At which share of Mg replaced by Zn does the density of MgO (rock salt) reach 5.02 g/cm³, within 0.20 g/cm³? This is determined here through PBE calculations in VASP. Calculations are available only at the following settings: 0, 25, 50, 75 and 100 %.

The search begins at 75 %, which gives 5.87 g/cm³.

Being too high, the result calls for a second run to establish the direction. At 100 %, the value is 6.62 g/cm³.

From the last two runs, a linear estimate puts the target at approximately 47 %. The nearest setting that can be used is 50 %, which gives 5.10 g/cm³.

This lies within the tolerance, and the search ends here.